The target is a strain normal to the plane of −3.5 % for GeBi4Te7 (P-3m1), with a tolerance of 0.3 %. The biaxial strain in the (0001) plane is varied between runs, each calculated with rev-vdW-DF2 in Quantum ESPRESSO 7.5. At settings other than -3, -1.5, +1.5 and +3 %, no runs could be done.

A first run is made at +1.5 %. It gives −1.7 %.

It is known that a crystal that is stretched in a plane usually gets thinner across it. With the current value too high, the search therefore moves to +3 %, where the result is −3.3 %.

The deviation from the target is now within the tolerance, and the search is concluded.